At what biaxial strain in the (0001) plane is the density of Cd4Te2SeS (P3m1) equal to 5.782 g/cm³, within 0.010 g/cm³? Stillinger-Weber calculations in LAMMPS 22 Jul 2025 give the answer. Runs are possible only at the following settings: -1.5, -0.75, 0, +0.75 and +1.5 %.

At 0 % the result is 5.658 g/cm³. The value so far is too low. Since stretching a crystal usually lowers its density, the next setting is -0.75 %. It gives 5.716 g/cm³. A linear estimate from the last two runs puts the target near -1.60 %. The closest setting, -1.5 %, gives 5.775 g/cm³. This meets the target of 5.782 g/cm³ within the tolerance, and the search ends after three runs.